Screening crystals of space group P3m1 for a crystal with a given basal-plane lattice thermal conductivity at 300 K

To find a crystal among 12 crystals of space group P3m1 whose basal-plane lattice thermal conductivity at 300 K is 21 W/(m K), within 2 W/(m K), we run r2SCAN calculations in the unnamed plane-wave code for one candidate at a time. The candidates and their known mean atomic mass are these:

```
candidate    mean atomic mass (u)
Cd6Te3Se2S                    104
MgZn3SeS3                      49
ZnCdSe2                        84
Si7Sn5                         66
Al3Ga2InAs6                    65
AlIn2AsP2                      66
Al6SbAs4P                      51
AlIn2Sb2As                     96
AlGa2SbAs2                     73
Ga3InSb2As2                    90
Zn3Se2S                        64
Al6As5P                        47
```

The choice is guided by a trend seen in earlier results for crystals of space group P3m1: a higher mean atomic mass mostly comes with a lower basal-plane lattice thermal conductivity at 300 K. The first candidate is ZnCdSe2, and its basal-plane lattice thermal conductivity at 300 K comes out as 5 W/(m K). This is too low, so we turn to a crystal with a lower mean atomic mass: Si7Sn5, with 66 u. It gives 22 W/(m K). This is the crystal that was sought, so the search ends here.